**Searching crystals of space group I4/mmm that contain oxygen for a target maximum zone-centre phonon frequency without LO shift**

Among 11 crystals of space group I4/mmm that contain oxygen, we looked for a maximum zone-centre phonon frequency without LO shift of 502.12 cm⁻¹, within 20.00 cm⁻¹. The maximum zone-centre phonon frequency without LO shift was computed with MACE-MPA-0+D3(BJ) in MACE 0.3.16 for one candidate at a time. For each candidate, the mean nearest-neighbour distance is known from earlier calculations, as shown in the following table.

```
candidate,mean nearest-neighbour distance (Å)
Ca4Sb2O,2.66
Mg4ZnO5,2.10
LiCuO,1.88
BaO2,1.88
Gd2SeO2,2.45
Ba3Pb2O7,2.31
BaLi2Ta2O7,2.06
Nb2PbSb2O9,2.10
Gd2SO2,2.43
Nb2PbAs2O9,2.02
Gd2TeO2,2.49
```

Earlier results for crystals of space group I4/mmm that contain oxygen show that those with a larger mean nearest-neighbour distance mostly have a lower maximum zone-centre phonon frequency without LO shift. We used this to guide the choice.

1. The first calculation, for Nb2PbSb2O9, gives 751.03 cm⁻¹.
2. The value is too high. The next candidate, Gd2SeO2, has a larger mean nearest-neighbour distance of 2.45 Å and gives 512.14 cm⁻¹.

Its value matches 502.12 cm⁻¹ within the tolerance, so this crystal is the one we looked for.